We wish to know the pressure at which the band gap of MgCdSnO3 (P4mm) comes to 1.05 eV, give or take 0.01 eV. Calculations with PBE+D3(BJ), carried out in VASP 6.6.1, will settle the question. The calculations can be carried out only at the following settings: 0, 2, 4 and 6 GPa.

We begin at 0 GPa and obtain 0.85 eV. With the first run made at a limit of the range and its value too low, settings on only one side are left for consideration. 2 GPa is selected next. The result is 0.96 eV.

A straight line through the last two runs reaches the target at about 3.6 GPa. The nearest available setting is 4 GPa, which gives 1.04 eV. This lies within the tolerance, so we are finished after three runs.